Matching a required substitution energy within a set of indium-doped crystals

Calculations with SevenNet-0 in SevenNet 0.13.0 were run on one candidate at a time to find which of 15 indium-doped crystals had a substitution energy of 3.02 eV, within 0.10 eV. The following values of change in volume per atom, one per candidate, came from earlier calculations.

| candidate | crystal structure | defect | change in volume (%) |
|---|---|---|---|
| TiZnO3 | R3c | In-doped, cell of 40 atoms | 1.4 |
| Cs2PtBr6 | Fm-3m | In-doped, cell of 36 atoms | 1.3 |
| Al9Co7 | Pm-3m | In-doped, cell of 32 atoms | 1.9 |
| TiTaAl6 | Cmmm | In-doped, cell of 32 atoms | 1.4 |
| Nb2SnC | P6_3/mmc | In-doped, cell of 32 atoms | 0.0 |
| ZnHgTeSe | R3m | In-doped, cell of 28 atoms | 0.3 |
| GaAl3N4 | Pmc2_1 | In-doped, cell of 32 atoms | 2.9 |
| LiTaGeO5 | C2/c | In-doped, cell of 32 atoms | 2.6 |
| ScAl | CsCl type | In-doped, cell of 32 atoms | 1.1 |
| AlGa5N6 | Cm | In-doped, cell of 48 atoms | 1.4 |
| GaAs | wurtzite | In-doped, cell of 36 atoms | 1.2 |
| TaNbAl6 | C2/m | In-doped, cell of 48 atoms | 0.9 |
| Ge | P6_3/mmc | In-doped, cell of 32 atoms | 1.7 |
| SiSnC2 | P3m1 | In-doped, cell of 36 atoms | 0.2 |
| BaCd11 | I4_1/amd | In-doped, cell of 24 atoms | 0.9 |

Candidates were picked using a trend seen in earlier results for indium-doped crystals, where those with a larger change in volume per atom mostly showed a higher substitution energy. The first calculation, for In-doped TiTaAl6, gave 0.88 eV. Since the last result fell short of the target, In-doped GaAl3N4 was tried next, as its change in volume per atom of 2.9 % was larger. It gave 3.69 eV. A straight line through the last two results put the target at a change in volume per atom of about 2.5 %. Of the remaining candidates, In-doped LiTaGeO5 came nearest, with 2.6 %, and it gave 2.31 eV. Outcome of the search: no match. Following the results and the rule used to choose candidates, the change in volume per atom of the wanted crystal was expected to lie between 2.6 % and 2.9 %. No untried candidate was in that window. The closest value, 3.69 eV, came from In-doped GaAl3N4.